**Finding the thickness of a film with (110) faces that sets the minimum direct gap of SnS2 (I-42d)**

For SnS2 (I-42d), the thickness of a film with (110) faces is adjusted until the minimum direct gap comes to 1.931 eV, within 0.006 eV. The minimum direct gap is calculated with r2SCAN in GPAW 26.7.0. Runs are available only at 7.8, 9.7, 11.7 and 13.6 Å.

At 13.6 Å, the first run gives 1.899 eV. The starting setting was the most extreme one available. Its value fell short of the target. Settings on the far side do not exist, so the search moved the other way. With 9.7 Å, the value is 1.960 eV. The runs at 9.7 Å and 13.6 Å lie on either side of the target. The next setting, 11.7 Å, lies between them. The result is 1.927 eV. This value lies close enough to the target of 1.931 eV. The search is complete.

The table below lists all runs described above, in the order in which they were made.

```
thickness (Å),minimum direct gap (eV)
13.6,1.899
9.7,1.960
11.7,1.927
```